Which strain along [11-20] under uniaxial stress gives Co4Si3Ge (R3) the volume per atom we want

What strain along [11-20] under uniaxial stress puts the volume per atom of Co4Si3Ge (R3) at 10.932 Å³? Within 0.007 Å³ is good enough. We try settings one by one with r2SCAN in VASP. Runs are possible at -1, 0, +1 and +2 %. That's the full list.

We start at −1 %. That gives 10.838 Å³. Our value is too low. Because stretching a crystal usually gives it more volume, the next step is 0 %. It gives 10.886 Å³.

The straight line through the last two results reaches the target near +1.0 %. So next is +1 %, the closest we have. That gives 10.935 Å³. That is inside the tolerance. We end the search after three runs.